The target was a Debye temperature of 288.4 K, within 9.0 K, and the candidates were 11 crystals that contain platinum. I calculated them one at a time with PBE in CP2K.

The volume per atom of each candidate was already known from earlier calculations:

| candidate | volume per atom (Å³) |
|---|---|
| HfPtGe (half-Heusler) | 19.62 |
| Pt3Sn (Cu3Au type) | 16.89 |
| PtSi (Pnma) | 15.38 |
| PtIrWMo (Pmm2) | 15.22 |
| CaPt2 (cubic Laves) | 19.10 |
| PtGe (CsCl type) | 16.33 |
| MnPtSb (half-Heusler) | 20.61 |
| Rb2PtBr6 (Fm-3m) | 34.61 |
| HgPt (P4/mmm) | 18.19 |
| PtSi (NiAs type) | 16.14 |
| Al4CuPt (P4/mmm) | 17.16 |

Earlier results for crystals that contain platinum showed that those with a larger volume per atom mostly had a lower Debye temperature, so I used that to guide the choice.

I started with MnPtSb, which gave 214.2 K.

Since the value was too low, I went for PtGe, with a smaller volume per atom of 16.33 Å³. It came out at 117.5 K.

The step to PtGe led away from the target, against expectation, so the volume per atom did not tell the whole story. The search continued. Since the value was too low, I went for PtIrWMo, with a smaller volume per atom of 15.22 Å³. It came out at 418.5 K.

That was too high, so I took a crystal with a larger volume per atom next: PtSi (NiAs type), with a volume per atom of 16.14 Å³. It gave 294.7 K.

The result was within the tolerance, so the search among the crystals ended here after four runs.